## Finding the biaxial strain in the (001) plane that gives PbTe (rock salt) a chosen density

We want the biaxial strain in the (001) plane that brings the density of PbTe (rock salt) to 7.83 g/cm³, to within 0.01 g/cm³. Calculations with PET-OMat-S in UPET are used to find it. Runs are limited to -1, -0.5, 0, +0.5 and +1 %, and no other setting can be chosen.

At +1 %, the first calculation gives 7.70 g/cm³. So far the result is too low, and stretching a crystal usually lowers its density. The search therefore moves to 0 %, on the side that corrects this, and obtains 7.83 g/cm³. That is close enough to 7.83 g/cm³ to fall within the tolerance, and the search stops after two runs.